For In4SbP3 (I-42m), the share of P replaced by As is sought at which the mean nearest-neighbour distance equals 2.705 Å to within 0.004 Å. Each run uses MACE-MPA-0 in MACE. The available settings are limited to 0, 33.3, 66.7 and 100 %.

At 33.3 %, the first run yields 2.648 Å. This lies below the target, and the direction is not yet known. The second run, at 100 %, gives 2.707 Å. With this result inside the tolerance, the search is complete after two runs. By interpolation, the setting for exactly 2.705 Å is about 97.7 %.